**Biaxial strain in the (001) plane needed to reach a target density in Li2O (antifluorite)**

We look for the biaxial strain in the (001) plane at which the density of Li2O (antifluorite) equals 1.99 g/cm³, allowing a tolerance of 0.01 g/cm³. The answer comes from calculations with PBEsol in Quantum ESPRESSO. Calculations are available only at the following settings: -2, -1, 0, +1 and +2 %.

A first calculation at −1 % yields 2.10 g/cm³. Because stretching a crystal usually lowers its density, a result that is too high tells us which side to search on. The next run uses +1 % and gives 2.03 g/cm³. Drawing a straight line through the last two points gives about +2.1 % for the target. The nearest setting we can use is +2 %. It gives 1.99 g/cm³. Since this lies within the tolerance, the search is finished.